We search 15 crystals that contain chlorine for a band gap of 2.1 eV, within 0.3 eV, calculating one candidate at a time with rSCAN in Quantum ESPRESSO. Each crystal structure had been relaxed with PBEsol beforehand. The candidates and their known mean atomic masses are as follows.

```
candidate   structure  mean atomic mass (u)
Cs2LiAgCl4       P4mm                 65.30
SrCaPCl        P4/mmm                 48.53
Cs2KLiCl4        P4mm                 56.71
LiCl        rock salt                 21.20
CsRbCl2        P4/mmm                 72.32
Y2PCl3         P4/mmm                 52.52
Au2ICl           P3m1                139.07
NaCl        rock salt                 29.22
Ag2ICl           P3m1                 94.52
Cs3BrCl2        P-6m2                 91.59
SrCl2        fluorite                 52.84
K2PdBrCl3        Amm2                 52.98
K3Br2Cl          P3m1                 52.09
NaLiCl2        P4/mmm                 25.21
KCl         rock salt                 37.27
```

Among crystals that contain chlorine, a higher mean atomic mass has mostly gone with a smaller band gap in earlier results, and the search uses this.

The calculation for NaLiCl2, the first candidate, gives 6.3 eV. The result is above the target. We turn to CsRbCl2, whose mean atomic mass is higher at 72.32 u, and obtain 5.7 eV. Since the value exceeds the target, Ag2ICl follows, with a higher mean atomic mass of 94.52 u. It yields 1.3 eV. The last two results, joined by a straight line, reach the target at a mean atomic mass of about 90.48 u. Next comes Cs3BrCl2, the closest left at 91.59 u, which gives 5.0 eV. No crystal meeting the condition was found in four runs. Taken together with the guiding rule, the results narrow the wanted mean atomic mass to the interval between 91.59 u and 94.52 u. The untried candidates all lie outside it, so the search ends. The closest value obtained was 1.3 eV, for Ag2ICl.